## Searching crystals of three elements for a target entropy at 298 K

Using VASP at the PBEsol level, we looked for a crystal among 11 crystals of three elements whose entropy at 298 K is 20.5 J/(K·mol of atoms), within 1.0 J/(K·mol of atoms), one calculation at a time.

From earlier calculations, the candidates have the following mean nearest-neighbour distances:

```
candidate              mean nearest-neighbour distance (Å)
LaNbO4 (C2/c)                                         1.97
AlB2N3 (P3m1)                                         1.59
LaAgPb2 (P4/nmm)                                      3.13
TiPtGe (half-Heusler)                                 2.56
La3AlN (Pm-3m)                                        2.72
HfInCu2 (Heusler)                                     2.73
CoRuSi2 (P4/mmm)                                      2.43
LaPb3Te4 (Pm-3m)                                      3.23
LaIr2Si2 (I4/mmm)                                     2.56
ZnCd3Se4 (Cm)                                         2.54
Ca3TlN (Pm-3m)                                        2.64
```

Earlier results for crystals of three elements suggest that the entropy at 298 K is mostly higher where the mean nearest-neighbour distance is larger, and the search uses this as a guide. First up is HfInCu2: its entropy at 298 K comes out at 38.9 J/(K·mol of atoms). Too high. A smaller mean nearest-neighbour distance should help, so LaNbO4 (1.97 Å) comes next, giving 20.7 J/(K·mol of atoms). So LaNbO4 is the answer, at 20.7 J/(K·mol of atoms), found in two runs.